Target band gap: a search over crystals that contain barium

Target: a band gap of 3.6 eV, within 0.2 eV. Candidates: 13 crystals that contain barium. Each is calculated with WC in GPAW 26.7.0, one at a time. The crystal structures were relaxed beforehand with PBEsol. The candidates and their known mean atomic mass are listed here.

| candidate | mean atomic mass (u) |
|---|---|
| BaSrC4S4N4 (C2) | 32.66 |
| BaCaC2O6 (R-3m) | 29.74 |
| BaCuSb (P6_3/mmc) | 107.55 |
| Ba2PI (R-3m) | 108.13 |
| Ba2NiPtO6 (P3m1) | 62.44 |
| BaNi2GeAs (Cm) | 80.45 |
| BaSrHfSnO6 (F-43m) | 61.81 |
| BaZr2SnO6 (P4/mmm) | 53.45 |
| BaPd2P2 (P4/mmm) | 82.42 |
| Ba2ZrSnO6 (P4/mmm) | 58.06 |
| BaIn4 (I4/mmm) | 119.32 |
| Ba2HfPbO6 (Fm-3m) | 75.63 |
| Ba2ZnWO6 (Fm-3m) | 61.99 |

Earlier results for crystals that contain barium show that those with a higher mean atomic mass mostly have a smaller band gap. This guides the choice.

Ba2HfPbO6 is calculated first. The band gap is 2.4 eV. This is too low. A crystal with a lower mean atomic mass is next: Ba2ZrSnO6, with 58.06 u. It gives 2.3 eV. This goes against the rule of thumb: Ba2ZrSnO6 moved the value away from the target. So the mean atomic mass alone does not decide it. We continue. To bring the value up, a crystal with a lower mean atomic mass is chosen. This is BaSrC4S4N4 (32.66 u), which gives 3.7 eV. This is the crystal sought. The search ends after three runs.